Candidates for a given maximum zone-centre phonon frequency without LO shift among crystals of space group R3m that contain sulfur

It is to be found which of 14 crystals of space group R3m that contain sulfur reaches a maximum zone-centre phonon frequency without LO shift of 371.8 cm⁻¹ to within 20.0 cm⁻¹. For this, PBEsol calculations in the unnamed code are run on one candidate at a time.

The bulk modulus of each candidate, as known from earlier calculations, is listed in the following table.

| candidate | bulk modulus (GPa) |
|---|---|
| Al2CS | 97.50 |
| Hg5Se4S | 52.86 |
| ZnAlAsS | 72.43 |
| ZnHgSeS | 62.38 |
| Mg4CdSe2S3 | 53.87 |
| CuGePS | 88.40 |
| Zn2Cd2SeS3 | 65.15 |
| Zn5Cd2Te6S | 48.61 |
| GeSnSeS | 48.90 |
| Zn4CdS5 | 73.95 |
| NbVCS | 204.72 |
| Zn3Hg2SeS4 | 66.35 |
| MgGaInS4 | 71.51 |
| Zn4CdSe2S3 | 68.45 |

For crystals of space group R3m that contain sulfur, it is known from earlier results that a higher bulk modulus mostly goes with a higher maximum zone-centre phonon frequency without LO shift. Candidates are chosen with this in mind.

A first calculation was made for NbVCS, giving 676.0 cm⁻¹. Since the result was too high, Al2CS was chosen next for its lower bulk modulus of 97.50 GPa. A value of 730.4 cm⁻¹ was obtained. Contrary to the rule of thumb, Al2CS gave a value further from the target, which shows that the bulk modulus does not decide the matter alone. The search was then continued. Since the result was too high, Zn5Cd2Te6S was chosen next for its lower bulk modulus of 48.61 GPa. A value of 304.0 cm⁻¹ was obtained. From a straight line through the last two points, the target is expected at a bulk modulus of about 56.38 GPa. The run was made for Mg4CdSe2S3, whose bulk modulus of 53.87 GPa is closest, giving 385.5 cm⁻¹. With this result, the crystal sought is identified, and the search is stopped.